At which biaxial strain in the (010) plane does the density of BaTiSO2 (Pmm2) come to 4.591 g/cm³, within 0.009 g/cm³? This was determined from PBE calculations performed in VASP. Runs are available at -2.4, -1.6, -0.8 and 0 % and at no other settings.

The search started at 0 %, where the value obtained was 4.535 g/cm³.

The next setting, -1.6 %, was selected on physical grounds: the value so far was too low, and stretching a crystal usually lowers its density. This run gave 4.655 g/cm³.

From a linear estimate through the last two runs, the target should be reached at roughly -0.75 %. At -0.8 %, the closest accessible setting, the value was 4.593 g/cm³.

With this value inside the tolerance, the search was concluded.

The following table gathers every run mentioned in this section, arranged in the order in which each was made.

| strain (%) | density (g/cm³) |
|---|---|
| 0 | 4.535 |
| -1.6 | 4.655 |
| -0.8 | 4.593 |